The question was which of 11 crystals with the half-Heusler structure has a static permittivity of 25.3, within 1.0. We calculated the static permittivity for one candidate at a time with PBEsol in Quantum ESPRESSO.

From earlier calculations we had the following values of minimum direct gap for the candidates.

| candidate | minimum direct gap (eV) |
|---|---|
| LiMgP | 2.426 |
| TaIrGe | 1.603 |
| CsKS | 2.614 |
| ZrCoBi | 1.727 |
| TiIrSb | 1.730 |
| TaFeSb | 1.542 |
| LaOF | 5.028 |
| NaSrP | 1.809 |
| ZrIrSb | 1.804 |
| NbRuBi | 1.480 |
| HfPtSi | 2.141 |

Earlier results for crystals with the half-Heusler structure showed that those with a larger minimum direct gap mostly have a lower static permittivity. This guided the choice of candidates. The search began with LiMgP. Its static permittivity was 11.6. Since the result was too low, we chose TaFeSb, with a smaller minimum direct gap (1.542 eV). Its result was 35.6. From a linear estimate through the last two results, the target lay near a minimum direct gap of 1.921 eV. Of the candidates left, NaSrP came closest with 1.809 eV. It gave 10.1. Following a straight line through the last two points, we aimed for a minimum direct gap of about 1.650 eV. The nearest remaining crystal, TaIrGe at 1.603 eV, gave 25.8. That matched the target of 25.3, and no further crystals were checked.